### Finding the strain along [001] under uniaxial stress that gives GaSb (zinc blende) a set transverse strain

Using r2SCAN in VASP, we searched for the strain along [001] under uniaxial stress giving a transverse strain of -0.234 % for GaSb (zinc blende), to within 0.050 %. The search was limited to the settings for which runs were possible, namely -1.6, -0.8, +0.8 and +1.6 %.

The first run, at -1.6 %, gave 0.494 %.

So far the value had been too high. As a crystal that is stretched in one direction usually shrinks across it, the search continued at -0.8 %, where the result was 0.245 %.

A linear estimate from the last two runs put the target near +0.74 %, so we ran at +0.8 %, the closest setting available. It gave -0.239 %.

That result lay close enough to the target of -0.234 %, so no further runs were made.